# The lattice parameter b of K2TeOF4 (Cmcm) as a function of pressure, with a search for a target value

Here I determine, with PBEsol calculations in VASP, the pressure at which K2TeOF4 (Cmcm) has a lattice parameter b of 12.92 Å within 0.07 Å. Only the settings 0, 1.5, 3 and 4.5 GPa can be calculated here.

I start at 4.5 GPa, which gives 12.55 Å. The value so far is too low. Since pressure usually shortens the lattice parameters, I moved to 1.5 GPa, which gave 13.14 Å. A linear estimate gives about 2.6 GPa. The nearest setting to that is 3 GPa, where the result is 12.80 Å. No setting meets the tolerance. The target of 12.92 Å lies between the results for 1.5 GPa and 3 GPa, which are neighbours, but neither is close enough. The closest is 3 GPa with 12.80 Å, and a straight line between the two results reaches the target at about 2.5 GPa.